Using the strain along [100] under uniaxial stress to reach a target Fermi velocity for NiPtRu2 (P4/mmm)

The task: find the strain along [100] under uniaxial stress at which NiPtRu2 (P4/mmm) has a Fermi velocity of 2.982 ×10⁵ m/s, give or take 0.007 ×10⁵ m/s. Calculations with PBEsol, run in VASP, will answer it. Before you choose, check which settings are available. The calculations exist only for -2.4, -1.2, 0, +1.2 and +2.4 %.

As a first run, we take 0 %. This gives 3.034 ×10⁵ m/s. This value is above the target, and one point alone does not show the direction to move. A second run at +2.4 % gives 3.091 ×10⁵ m/s. From the last two runs, a linear estimate puts the target at roughly −2.2 %. We take −2.4 %, the nearest available setting, and obtain 2.945 ×10⁵ m/s. Using a straight line through the two latest results, the estimate is about −1.2 %. The closest setting we can use is −1.2 %, and it yields 2.986 ×10⁵ m/s. Here the result matches the target of 2.982 ×10⁵ m/s within the tolerance, and the search ends.